### The pressure at which Ni7IrSi8 (Cm) reaches a target mean nearest-neighbour distance

For Ni7IrSi8 (Cm), we search for the pressure that gives a mean nearest-neighbour distance of 2.272 Å within 0.001 Å. The calculations use PBEsol in VASP. Calculations are possible at 0, 2, 4 and 6 GPa and at no intermediate or further settings.

Our first run uses 0 GPa and returns 2.284 Å. The value so far is too high. Since pressure usually brings the atoms closer together, the next run moves to 2 GPa, which gives 2.277 Å. The last two runs, joined by a straight line, point to about 3.4 GPa. At 4 GPa, the nearest available setting, the result is 2.271 Å. This is close enough to the target of 2.272 Å, which ends the search after three runs.